# Tuning the volume per atom of GaB3P2N2 (Cm) by biaxial strain in the (001) plane

To pin down the biaxial strain in the (001) plane at which GaB3P2N2 (Cm) had a volume per atom of 11.12 Å³, within 0.03 Å³, a series of PBE+D3(BJ) runs was made in the unnamed plane-wave code. Only a fixed set of settings was available for the simulations: -2, -1, 0, +1 and +2 %.

A first calculation at 0 % yielded 10.96 Å³. The value so far was too low. Since stretching a crystal usually gives it more volume, the next run used +2 %, which gave 11.29 Å³. A straight line through the last two runs reached the target at about +1.0 %. The nearest available setting was +1 %, which gave 11.13 Å³. The value was within the tolerance of the target, which ended the search after three runs.